# Finding a crystal with a chosen minimum direct gap among crystals that contain lithium

We search 10 crystals that contain lithium for a minimum direct gap of 1.385 eV. The tolerance is 0.200 eV. Candidates are calculated one at a time with PBE+D3(BJ) in Quantum ESPRESSO. The crystal structures were relaxed beforehand with PBE. The table gives the known mean atomic mass of each candidate:

| candidate | structure | mean atomic mass (u) |
|---|---|---|
| LiCl | wurtzite | 21 |
| LiMgN | half-Heusler | 15 |
| Li2Al2SiGe3O12 | P1 | 25 |
| Li3PO4 | Pnma | 14 |
| CsLiH4SO5 | Cm | 21 |
| Li2ClF | P4/mmm | 17 |
| NaLiBrCl | R3m | 36 |
| LiBO2 | I-42d | 12 |
| LiBiO3 | R-3c | 53 |
| Li4AgCl5 | R-3m | 31 |

Earlier results on crystals that contain lithium help here. Where the mean atomic mass is higher, the minimum direct gap is mostly smaller. The next candidate is chosen on this basis.

1. The first candidate is Li2ClF. Its minimum direct gap comes out as 6.610 eV.
2. Above the target, so we move to a higher mean atomic mass. LiBiO3 (53 u) yields 0.635 eV.
3. Below the target, so we move to a lower mean atomic mass. NaLiBrCl (36 u) yields 4.486 eV.

The search ends here without a match. From the results so far and the rule that guided the search, the wanted crystal should have a mean atomic mass between 36 u and 53 u. None of the untried candidates has a mean atomic mass in that range. The closest result was that of LiBiO3, at 0.635 eV.